A crystal with a minimum direct gap of 1.12 eV, to within 0.03 eV, is to be found among 8 crystals that contain tellurium. Each candidate is calculated in turn with PBE in GPAW. The geometries were taken from an earlier relaxation with r2SCAN+D3(BJ). For all candidates, the mean atomic mass is known beforehand. The values are listed below.

| candidate | mean atomic mass (u) |
|---|---|
| Ga8Te4Se3S (P3m1) | 83.6 |
| In4TeSe2S (Cm) | 97.1 |
| ZrGeTe4 (Cmc2_1) | 112.4 |
| Al8Te4Se3S (P3m1) | 62.2 |
| Bi2TeSe2 (R-3m) | 140.7 |
| Ga2In6Te3Se5 (Pm) | 100.4 |
| BiSbTe2Se (P2_1/m) | 133.0 |
| Mo4Te3SeS4 (Pm) | 81.2 |

For crystals that contain tellurium, earlier results indicate that the minimum direct gap mostly falls as the mean atomic mass rises. Candidates were therefore chosen on this basis.

The first candidate is In4TeSe2S, and its minimum direct gap comes out as 0.46 eV. The last value lies below the target. Moving to a lower mean atomic mass, Al8Te4Se3S (62.2 u) is calculated, and 1.11 eV is obtained. The target of 1.12 eV is matched within the tolerance by this crystal, and the search was closed after two runs.